**Target linear thermal expansion coefficient at 300 K within a set of crystals of space group C2/m**

Using PBEsol in VASP, we calculate the linear thermal expansion coefficient at 300 K of 17 crystals of space group C2/m one by one until one reaches 13.5 ×10⁻⁶/K within 0.5 ×10⁻⁶/K.

Earlier calculations have already provided the Debye temperature of every candidate:

```
candidate	elastic Debye temperature (K)
Mg3As2	326
In2Si2O7	519
TaAs2	401
BaSrCd4As4	242
TiO2	609
Al2GaCu3O6	564
AlCu3Rh2O6	437
La4SeSO4	357
AlGa2Cu3O6	515
SrCaMg4Sb4	276
Sc2O3	567
YTlTeS	209
Cs2KLa3S6	243
BaMg2SbAs	279
CoSi	613
In2Cu3RhO6	347
Ga2O3	533
```

In earlier results for crystals of space group C2/m, the linear thermal expansion coefficient at 300 K is mostly smaller where the Debye temperature is higher. This is used to pick candidates.

Starting with YTlTeS, we obtain a linear thermal expansion coefficient at 300 K of 18.3 ×10⁻⁶/K. Above target. The next candidate, In2Cu3RhO6, has a higher Debye temperature of 347 K and gives 3.7 ×10⁻⁶/K. A linear estimate from the last two results places the target near a Debye temperature of 254 K. The closest remaining candidate is Cs2KLa3S6, at 243 K, which gives 14.7 ×10⁻⁶/K. The result is above the target, so the next candidate has a higher Debye temperature. BaMg2SbAs, at 279 K, gives 13.1 ×10⁻⁶/K. This is the crystal that was looked for, and the search ends.